We look for the biaxial strain in the (001) plane that brings the mean nearest-neighbour distance of TaNb3O8 (Cmmm) to 2.036 Å within 0.002 Å, calculating with PBE in SIESTA 5.4.2. The possible settings for a run are limited to -1, 0, +1 and +2 %, so the answer has to be found among these values.

Starting at 0 %, the result is 2.022 Å. The value so far is too low. Since stretching a crystal usually moves its atoms apart, the next run moves to +2 %, which gives 2.052 Å. Assuming a straight-line dependence through the last two runs, the target would be met at about +0.9 %. At +1 %, the nearest available setting, the result is 2.037 Å. The deviation from the target is now within the tolerance. The search therefore ends after three runs.